# Reaching a target lattice parameter b for CoNiW2 (Pmmm) by varying the share of W replaced by Fe

The aim here is to find the share of W replaced by Fe at which CoNiW2 (Pmmm) has a lattice parameter b of 3.68 Å, to within 0.01 Å, using MACE-MPA-0 in MACE. Runs can be carried out at 0, 25, 50 and 75 % but not in between or beyond these settings.

The search begins at 0 %, with a result of 3.75 Å. With the first run already at an end of the range and its value too high, there was just one direction left to go. Moving that way to 50 % gave 3.68 Å. This meets the tolerance, and the search ends here, having taken two runs in total.